Which of the crystals of space group I-4m2 that contain phosphorus has the wanted shear modulus

Which of 12 crystals of space group I-4m2 that contain phosphorus has a shear modulus of 24.3 GPa, within 1.0 GPa? The shear modulus is calculated with SevenNet-l3i5 in SevenNet, one candidate at a time.

Earlier calculations give the mean nearest-neighbour distance of each candidate:

```
candidate,mean nearest-neighbour distance (Å)
In3SbP2,2.65
Ti4PC,2.16
Al3Ga2In2P7,2.42
Y2VPO8,1.76
In3AsP2,2.60
In3As2P,2.64
Al5In2P7,2.42
Sc2AsPO8,1.73
Al3P2N,2.16
Al3As2P,2.43
Y2AsPO8,1.75
AlGa2P3,2.38
```

Among crystals of space group I-4m2 that contain phosphorus, a larger mean nearest-neighbour distance has mostly gone with a lower shear modulus in earlier results. The choice follows this trend.

1. The first candidate is AlGa2P3, with a shear modulus of 40.1 GPa.
2. Too high. Next comes In3As2P, with a larger mean nearest-neighbour distance of 2.64 Å. Result: 24.9 GPa.

A match. Search finished after two runs.